Share of Si replaced by Ge as a control on the lattice parameter a of Al8Si3C3 (Cm)

Using PET-MAD-S 1.6 in UPET, the share of Si replaced by Ge is varied until the lattice parameter a of Al8Si3C3 (Cm) lies within 0.0050 Å of 18.8626 Å. Runs are possible at 0, 33.3, 66.7 and 100 % only, so the answer has to be one of these settings.

The search begins at 0 %, with a result of 18.7917 Å. Starting at the edge of the range produced a result that was too low. The search therefore continues on the one remaining side with 33.3 %, for which the calculation gives 18.8604 Å. Here the target of 18.8626 Å is met within the tolerance, after two runs in total.